The question is at which uniaxial strain along x the shortest interatomic distance of Cu2ZnSnS4 (I-4) comes to 2.317 Å to within 0.001 Å. It is answered by calculations with PBE in the unnamed plane-wave code. No setting other than -3, -2.25, -0.75 and 0 % can be used in the runs.

The first run is made at −3 % and gives 2.291 Å. The current result is too low. It is known that stretching a crystal usually moves its atoms apart, so the search moves to −0.75 %, where the value is 2.310 Å.

A straight line through the last two runs reaches the target at about +0.08 %. The nearest available setting is 0 %, which gives 2.317 Å. This meets the target of 2.317 Å within the tolerance, and the search stops here.

Each of the runs described is set out in the table that follows, in the order performed.

```
strain (%)  shortest distance (Å)
−3                          2.291
−0.75                       2.310
0                           2.317
```